The aim is to find the pressure at which LiCl (rock salt) attains a minimum direct gap of 7.086 eV, to within 0.040 eV. Calculations with PBEsol in PySCF provide the answer. Only the settings 0, 2, 4 and 6 GPa enter the calculations, so the answer must come from among them.

A first run at 0 GPa returns 6.256 eV.
Because the opening run already sits at the end of the range and falls short of the target, the search can only continue in one direction. The next run uses 2 GPa and yields 6.561 eV.
A linear estimate places the target at about 5.4 GPa. Taking the nearest available setting, 6 GPa, we obtain 7.079 eV.
The value now falls within the tolerance, which ends the search after three runs.